It was to be found at which strain along [001] under uniaxial stress the minimum optical phonon frequency of GeO2 (P4_2/mnm) comes to 104 cm⁻¹, within 2 cm⁻¹. For this, calculations were run with PET-OMat-S+D3(BJ) in UPET. Runs can only be carried out at the following settings: -1, 0, +1 and +2 %.

The first run, at 0 %, gave 114 cm⁻¹. Too high a value was obtained, and one run does not show which way to go. A second run at -1 % gave 105 cm⁻¹. This agrees with the target of 104 cm⁻¹ within the tolerance. In total, two runs were made.